### A target Fermi velocity among crystals with the fcc structure

We seek a crystal with a Fermi velocity of 11.28 ×10⁵ m/s, within 0.40 ×10⁵ m/s, among 9 crystals with the fcc structure. Each candidate is calculated in turn with TPSS, using VASP 6.6.1. The table below lists the volume per atom for each candidate. These values come from earlier calculations.

```
candidate	volume per atom (Å³)
Au	17.459
Pd	14.885
Rh	13.754
Al	16.135
Ni	10.483
Ta	18.509
Sn	27.149
Cr	11.493
Co	10.590
```

For crystals with the fcc structure, those with a larger volume per atom have mostly shown a higher Fermi velocity in earlier results. The choice of the next candidate follows this pattern.

First, Ni is examined. Its Fermi velocity is 2.98 ×10⁵ m/s.

Since the result is too low, a candidate with a larger volume per atom is chosen. Ta has a volume per atom of 18.509 Å³ and gives 5.79 ×10⁵ m/s.

The target lies above this value. The next crystal should have a larger volume per atom, and Sn, at 27.149 Å³, is chosen. Its result is 14.65 ×10⁵ m/s.

The search ends without a match. The results so far and the rule that guided the search put the volume per atom of the wanted crystal between 18.509 Å³ and 27.149 Å³. None of the untried candidates falls in that range. The closest result was that of Sn, at 14.65 ×10⁵ m/s.